For Zn2SiSnO6 (R3), we look for the biaxial strain in the (11-20) plane that brings the electronic permittivity to 4.57, allowing a tolerance of 0.01. Each run is a calculation with PBEsol in the unnamed plane-wave code. The calculations are limited to a fixed set of settings, namely 0, +1.2, +2.4 and +3.6 %, and no values in between are available.

A first run at 0 % yields 4.51.

The first run used a setting at one end of the available range, and its value came out too low. Only settings on one side remain, so the next run uses +1.2 %. It gives 4.57.

That lies within the tolerance of the target, so the search ends here.